We ask at which share of Se replaced by S the longitudinal speed of sound of LiIn2BiSe2 (I-4m2) reaches 3.334 km/s, within 0.010 km/s, and answer this with r2SCAN calculations in the unnamed plane-wave code. No settings other than 0, 25, 50, 75 and 100 % were considered in the runs.

At 25 %, the initial run returns 3.172 km/s. This is too low, and a single run does not show which way to go, so a second run is made at 0 %. It gives 3.114 km/s.

From a linear estimate based on the last two runs, the target should lie near 95 %. A run at the nearest available setting, 100 %, gives 3.340 km/s. That result is close enough to the target, so no further runs are needed. In total the search took three runs.